I looked for the biaxial strain in the (110) plane at which the density of MgAg2SnSe4 (I-42m) comes to 5.31 g/cm³, within 0.01 g/cm³, using PBEsol in GPAW 26.7.0. The setup allows runs at -1.5, -0.75, 0, +0.75 and +1.5 % and at no other settings.

At 0 %, the first run gives 5.24 g/cm³. The value so far is too low. Since stretching a crystal usually lowers its density, the next run was -1.5 %, which gave 5.31 g/cm³. That is within the tolerance of the target, so the search ends here.